The task is set for Na5ReO6 (C2/m). At which share of Na replaced by Li does its lattice parameter b come to 9.41 Å, within 0.08 Å? Calculations with SevenNet-0 in SevenNet 0.13.0 are used to answer this. The runs are limited to 0, 40, 80 and 100 %.

The first run is made at 100 %. It gives 8.84 Å. Too low a value was returned by the first run. That run had been made at an extreme setting. For this reason the remaining candidates all lie on one side, and 40 % is taken next. The result is 9.57 Å.

Since the target falls between the results at 40 % and 100 %, 80 % is used next. This gives 9.16 Å. No setting meets the tolerance. The target of 9.41 Å lies between the results of 40 % and 80 %, which are neighbours among the available settings. Neither result is close enough. The nearest is obtained with 40 %, at 9.57 Å. A straight line between the two results reaches the target at about 56 %.